The aim here is to find the pressure at which SiGeO4 (C2) has a lattice parameter b of 8.7650 Å, to within 0.0100 Å. The runs were done with PBEsol in the unnamed plane-wave code. Bear in mind that we can only look at 0, 3, 6 and 9 GPa, since those are the settings for which runs can be done here.

Starting from 0 GPa, the first result is 8.8922 Å. The value so far is too high. Since pressure usually shortens the lattice parameters, the next setting to try is 6 GPa, which gives 8.6611 Å. A straight line through the last two runs reaches the target at about 3.3 GPa. The nearest available setting is 3 GPa, which gives 8.7591 Å. That is close enough to the target of 8.7650 Å, and the search ends.